We have been working through 11 crystals that contain iodine to find one with a transverse speed of sound of 1.305 km/s, within 0.020 km/s, by calculating the transverse speed of sound of each candidate in turn with PBEsol in Quantum ESPRESSO.

Earlier calculations have already given the mean nearest-neighbour distance for every candidate, and these values are collected in the following table.

```
candidate,structure,mean nearest-neighbour distance (Å)
K2IBrO6,R3m,1.982
KLi3I4,Pm-3m,3.147
Na4I3Cl,Pm-3m,3.131
Rb4I3F,Pm-3m,3.545
K3LiI4,Pm-3m,3.400
Ba2PI,R-3m,3.286
Cu2IBr,P-4m2,2.472
CsSr2AsI2,P-6m2,3.342
K4ICl3,Pm-3m,3.237
Cs3RbI4,Im-3m,3.872
Cs4I3Cl,Im-3m,3.830
```

Since earlier work on crystals that contain iodine found that a larger mean nearest-neighbour distance usually accompanies a lower transverse speed of sound, the candidates were chosen with this in mind. Our starting point was CsSr2AsI2, for which the calculation gave 1.693 km/s. Since the value lay above the target, the next candidate was Cs4I3Cl, which has a larger mean nearest-neighbour distance of 3.830 Å, and its calculation returned 1.348 km/s. The result was too high. We therefore chose a candidate with a larger mean nearest-neighbour distance, Cs3RbI4 with 3.872 Å, and obtained 1.314 km/s. That matches the target of 1.305 km/s, and the search was complete.